This search looks for the pressure that gives Ir (fcc) a lattice parameter a of 3.8388 Å, to within 0.0030 Å. Each run is a PBE calculation in Quantum ESPRESSO. The possible settings are 0, 5, 10 and 15 GPa. Values between them were not calculated.

At 0 GPa, the first result is 3.8722 Å. The result so far was too high. Since pressure usually shortens the lattice parameters, the next run used 10 GPa. It gave 3.8375 Å. The value is within the tolerance of the target, so the search stopped. An interpolation between the runs places exactly 3.8388 Å at about 9.63 GPa.